### Search among crystals that contain aluminium for a given effective hole mass

With r2SCAN in VASP, 12 crystals that contain aluminium are calculated one at a time until an effective hole mass within 0.02 mₑ of 0.79 mₑ is found. Before these calculations, all structures were relaxed with PBEsol.

The table below lists the band gap of each candidate, taken from earlier calculations.

| candidate | band gap (eV) |
|---|---|
| Al4GaSb5 (Cm) | 1.3 |
| Al5Sb2P3 (I-4m2) | 1.2 |
| NbAlO4 (P2_1/c) | 2.0 |
| Al2GaB3N6 (Cm) | 4.7 |
| AlGa4P5 (R3m) | 1.9 |
| Al3Ga4SbAs6 (I-4m2) | 1.2 |
| LuYAl2O6 (P4/mmm) | 3.5 |
| Al8SbAs7 (Pm) | 1.6 |
| AlGaInAs3 (Imm2) | 1.0 |
| Al3GaSe6 (R3) | 1.2 |
| Al3Ga2InAs3P3 (Cm) | 1.8 |
| ZnAl2S4 (spinel) | 2.9 |

Within crystals that contain aluminium, the band gap and the effective hole mass have so far tended to rise together, those with a larger band gap mostly having a larger effective hole mass. This informs the selection. The calculation of AlGaInAs3, as first candidate, yields 0.15 mₑ. Since the value lies below the target, ZnAl2S4 is chosen for its larger band gap of 2.9 eV. Its result is 0.61 mₑ. Estimate (straight line through the last two results): band gap about 3.6 eV. Nearest remaining: LuYAl2O6 (3.5 eV). Result: 0.75 mₑ. Too low. Moving to a larger band gap, the search takes Al2GaB3N6, whose band gap is 4.7 eV, and obtains 0.79 mₑ. This crystal is therefore the one sought, and no further candidates are examined.